This search covers 11 crystals of three elements. The goal is a band gap of 1.2 eV within 0.1 eV, and we calculate candidates one at a time using HSE06@PBE in GPAW 26.7.0. We took structures that had already been relaxed with PBEsol.

The table below lists the mean atomic mass of each candidate, which is already known.

| candidate | mean atomic mass (u) |
|---|---|
| PbAsO3 (Fm-3m) | 66 |
| GaAuO3 (Cc) | 63 |
| Ca2SnO4 (Pbam) | 38 |
| Ca4Te3Se (P-4m2) | 78 |
| In2TeS (Pmn2_1) | 97 |
| InHF2 (P4/mmm) | 38 |
| Li3AuS2 (Ibam) | 47 |
| GeSb2O5 (Cmc2_1) | 50 |
| K3SbO4 (P2/c) | 38 |
| CaSnO3 (R-3) | 41 |
| ZnAl2Se4 (I-4) | 62 |

Earlier results for crystals of three elements show that those with a higher mean atomic mass mostly have a smaller band gap, which helps choose where to look next.

1. Our first calculation is for ZnAl2Se4 and gives 3.2 eV.
2. Being too high, this points towards a higher mean atomic mass. The candidate In2TeS, with a mean atomic mass of 97 u, gives 0.7 eV.
3. Too low a value calls for a lower mean atomic mass. The candidate PbAsO3, with 66 u, is calculated next and gives 1.2 eV.

This crystal meets the requirement, which finishes the search after three runs.